Which of 12 crystals of space group P3m1 had a minimum direct gap of 1.055 eV, to within 0.070 eV, was determined by calculating one candidate at a time with r2SCAN in the unnamed plane-wave code.

Before the search, the volume per atom of each candidate was known from earlier calculations. The values were these.

| candidate | volume per atom (Å³) |
|---|---|
| LiInTe2 | 30.0 |
| Cd6TeSe5 | 29.9 |
| RbGaSbH | 26.4 |
| AlGaIn4P6 | 23.9 |
| CaZnO2 | 14.6 |
| Al4GaB7N12 | 7.8 |
| Al2GaSb2As | 27.0 |
| Ga3AsP2 | 21.1 |
| ZnCd3Hg2Te6 | 34.2 |
| Al5InSb6 | 30.4 |
| Pb4TeSe2S | 37.6 |
| Ti2SiPbO8 | 24.2 |

Among crystals of space group P3m1, a larger volume per atom had mostly gone with a smaller minimum direct gap in earlier results, and the candidates were chosen accordingly.

Calculation began with Al4GaB7N12, whose minimum direct gap came out at 3.444 eV.

This was too high, so a crystal with a larger volume per atom came next: Al5InSb6, with 30.4 Å³. It gave 0.982 eV.

Following a straight line through the two latest results, the target lay at a volume per atom of about 29.7 Å³. Cd6TeSe5, at 29.9 Å³, was the nearest of those left and gave 0.496 eV.

Contrary to the rule of thumb, Cd6TeSe5 gave a result further from the target. The volume per atom evidently did not decide everything, and the search continued. A result that low called for a smaller volume per atom. The next candidate, Ti2SiPbO8, with a volume per atom of 24.2 Å³, gave 2.187 eV.

A linear estimate through the last two results suggested a volume per atom near 28.0 Å³. The nearest remaining candidate, Al2GaSb2As at 27.0 Å³, yielded 0.619 eV.

The linear estimate from the last two results pointed to a volume per atom of about 26.2 Å³, and RbGaSbH, whose volume per atom was 26.4 Å³, came closest of the remaining crystals. It gave 1.044 eV.

This crystal met the tolerance, and the search stopped after six runs.